Using PBE in the unnamed plane-wave code, we calculate the elastic constant C11 of 16 crystals that contain phosphorus one at a time until we find one that reaches 152.41 GPa within 10.00 GPa.

From earlier calculations we already know the volume per atom of each candidate, as listed in the following table.

```json
[
  {"candidate": "GaIn5P6", "structure": "P31m", "volume per atom (Å³)": 25.430},
  {"candidate": "GaP", "structure": "zinc blende", "volume per atom (Å³)": 20.866},
  {"candidate": "In2AsP", "structure": "P-4m2", "volume per atom (Å³)": 27.994},
  {"candidate": "Zn3Sb2P4", "structure": "P-43m", "volume per atom (Å³)": 24.229},
  {"candidate": "GaInSbP", "structure": "R3m", "volume per atom (Å³)": 28.136},
  {"candidate": "AlIn2Sb2P", "structure": "P3m1", "volume per atom (Å³)": 30.893},
  {"candidate": "YAlP2", "structure": "P3m1", "volume per atom (Å³)": 25.883},
  {"candidate": "Li2AuP", "structure": "P6_3/mmc", "volume per atom (Å³)": 15.548},
  {"candidate": "TaPO5", "structure": "P4/nmm", "volume per atom (Å³)": 12.294},
  {"candidate": "GaB5P6", "structure": "P31m", "volume per atom (Å³)": 13.023},
  {"candidate": "Hf2Si2PCl", "structure": "P4mm", "volume per atom (Å³)": 17.210},
  {"candidate": "Al2PN", "structure": "P-4m2", "volume per atom (Å³)": 15.075},
  {"candidate": "Ga7Sb3AsP3", "structure": "R3", "volume per atom (Å³)": 24.785},
  {"candidate": "ZrIrP2", "structure": "P4/nmm", "volume per atom (Å³)": 16.105},
  {"candidate": "V2MnCoP2", "structure": "R3m", "volume per atom (Å³)": 12.855},
  {"candidate": "B4P3N", "structure": "R3m", "volume per atom (Å³)": 10.379}
]
```

Since earlier results for crystals that contain phosphorus mostly pair a larger volume per atom with a lower elastic constant C11, we can use the volume per atom to steer the search among these candidates.

The search opens with B4P3N, whose calculated elastic constant C11 is 331.63 GPa. As the last result is too high, we pick GaP, whose volume per atom of 20.866 Å³ is larger, and find 125.27 GPa. A linear estimate from the last two results places the target near a volume per atom of 19.487 Å³. Among those left, Hf2Si2PCl comes closest with 17.210 Å³, and the calculation gives 213.94 GPa. So the search comes to an end without finding the crystal. If the guiding rule holds, its volume per atom ought to lie between 17.210 Å³ and 20.866 Å³, and the results gathered so far agree with that, but no candidate we have not yet tried has a volume per atom in this range. The closest value we obtained was 125.27 GPa, for GaP.